### A target elastic constant C44 sought within crystals of space group R-3m

Which of 10 crystals of space group R-3m has an elastic constant C44 of 25 GPa, to within 3 GPa? Candidates are calculated one after another with MACE-MPA-0 in MACE 0.3.16.

The table below shows the mean nearest-neighbour distance of each candidate, as obtained in earlier calculations.

```
candidate,mean nearest-neighbour distance (Å)
Fe3Bi3S8,2.409
Y2AlGa2N5,2.210
LiInS2,2.660
Ge3Sn3As8,2.603
Zr2Hf2NbO10,2.183
Mg6CdS7,2.616
InCo4Ni2Sb,2.514
AuSbTe2,3.004
Y2ScGaN4,2.298
Co3Rh,2.500
```

Earlier results for crystals of space group R-3m show that those with a larger mean nearest-neighbour distance mostly have a lower elastic constant C44. This trend guides the choice of the next candidate.

The search begins with Mg6CdS7, for which the calculated elastic constant C44 is 39 GPa. Too high, so LiInS2 is tried next, with a larger mean nearest-neighbour distance of 2.660 Å. Its result is 26 GPa. This crystal therefore meets the target of 25 GPa within the tolerance and is the one sought.